The target was a minimum optical phonon frequency of 102.7 cm⁻¹ for YSc2In2N5 (Imm2), within 0.3 cm⁻¹, reached by varying the biaxial strain in the (001) plane. The calculations used LDA in the unnamed code. Runs were possible only at -2, -1, 0, +1 and +2 %.

A first calculation at 0 % returned 101.3 cm⁻¹. Since the result was too low and the direction was not yet known, a run at +2 % was added. It returned 93.9 cm⁻¹. The direction was wrong, so the search turned to -1 %, which gave 102.8 cm⁻¹. This was within the tolerance, and the search for 102.7 cm⁻¹ ended after three runs. By interpolation, the exact target of 102.7 cm⁻¹ lay at about -0.93 %.